**Finding the biaxial strain in the (0001) plane that gives WMoSeS3 (P3m1) a target minimum direct gap**

Which biaxial strain in the (0001) plane brings the minimum direct gap of WMoSeS3 (P3m1) to 1.027 eV, give or take 0.020 eV? The answer comes from PBE+D3(BJ) calculations in GPAW. The data set covers -1.6, -0.8, 0 and +0.8 % and no intermediate settings.

The search opens with a run at 0 %, which gives 0.804 eV.

Too low so far. A single point cannot tell which way the value moves, so another run is made at +0.8 %, giving 0.706 eV.

The last two runs, joined by a straight line, point to about -1.82 %. The nearest setting available is -1.6 %, and it gives 1.018 eV.

This is within the tolerance, so the search ends here.